At which pressure does the mean nearest-neighbour distance of AlGa2InSb2As2 (Cm) reach 2.549 Å, within 0.002 Å? Calculations with PBE in the unnamed code answer this question. Only the following settings are available for the runs: 0, 0.5, 1 and 2 GPa.

At 0 GPa, the first run gives 2.566 Å. Because pressure usually brings the atoms closer together, a value that is too high calls for a move toward 1 GPa. The run there gives 2.550 Å. That is close enough to 2.549 Å, so the search stops after two runs.